Calculations with PET-OMAD-S in UPET 0.3.1 were made to find at which strain along [100] under uniaxial stress the mean nearest-neighbour distance of HfTiSi4 (Amm2) would come to 2.515 Å, with a tolerance of 0.001 Å. Only the settings -1.5, -0.75, 0, +0.75 and +1.5 % were open to calculation.

The first run, at −0.75 %, gave 2.517 Å.
The current result was too high. As stretching a crystal usually moves its atoms apart, the setting was moved to −1.5 %, where the value came out at 2.511 Å.
Although the target of 2.515 Å lay between the results of the adjacent settings −1.5 % and −0.75 %, neither result fell within the tolerance. −0.75 % came closest, giving 2.517 Å. Interpolating linearly between the two results, the target would have been reached at about −1.00 %.